At which biaxial strain in the (0001) plane does the strain normal to the plane of VMoSe2S2 (P3m1) reach -0.7 %, within 0.1 %? This question is answered by calculations with PBE+D3(BJ) in VASP 6.6.1. Each run must use one of the following settings: -2.4, -1.2, +1.2 and +2.4 %.

We begin at -2.4 % and obtain 1.1 %. Because the current value is too high and a crystal that is stretched in a plane usually gets thinner across it, the setting is moved accordingly. The run at -1.2 % gives 0.5 %.

A straight line through the last two runs reaches the target at about +1.2 %. The nearest available setting is +1.2 %, which gives -0.5 %. The result approached the target but did not reach it. The next run, at +2.4 %, gives -1.0 %. Since +1.2 % and +2.4 % are neighbouring settings whose results bracket the target of -0.7 %, and neither result is within the tolerance, no available setting satisfies the condition. The nearest result is -0.5 %, obtained with +1.2 %. By linear interpolation the target corresponds to about +1.7 %.